Bulk modulus of Al3GaSb4 (P-43m) as a function of share of Sb replaced by As

The question is: what share of Sb replaced by As brings the bulk modulus of Al3GaSb4 (P-43m) to 67.0 GPa, to within 0.8 GPa? The calculations use PET-MAD-S 1.6 in UPET. Only the following settings can be used in a run: 0, 25, 50, 75 and 100 %.

We start at 50 %. The result is 57.9 GPa. This is too low. One run does not show which direction to go, so a second run is made at 75 %. It gives 61.8 GPa. The direction was right, but the step was too small. A run at 100 %, further in the same direction, gives 66.8 GPa. This is within the tolerance, so the search ends.